# Selecting from crystals of space group P3m1 by minimum optical phonon frequency

Using SevenNet with SevenNet-0, candidates from 10 crystals of space group P3m1 are calculated one by one until one has a minimum optical phonon frequency of 28.3 cm⁻¹ within 2.0 cm⁻¹.

Earlier calculations give the bulk modulus of each candidate:

\begin{tabular}{lr}
\hline
candidate & bulk modulus (GPa) \\
\hline
AlGa3In2P6 & 68.24 \\
Co3NiPt & 180.21 \\
Al4GaInN6 & 184.74 \\
MgMn5Se3S3 & 51.73 \\
MgZn3Se4 & 53.57 \\
Zn3TeS2 & 60.65 \\
In3TlAs4 & 42.17 \\
MgNiCu & 105.52 \\
ZrSi3C4 & 199.19 \\
Mg3TeS2 & 42.77 \\
\hline
\end{tabular}

Earlier results for crystals of space group P3m1 show that those with a higher bulk modulus mostly have a higher minimum optical phonon frequency. This guides the choice. Starting with AlGa3In2P6 gives 37.2 cm⁻¹. Above target, so the search moves to a lower bulk modulus: In3TlAs4 at 42.17 GPa gives 27.7 cm⁻¹. That matches the target of 28.3 cm⁻¹, so this is the crystal the search was looking for. Total: two runs.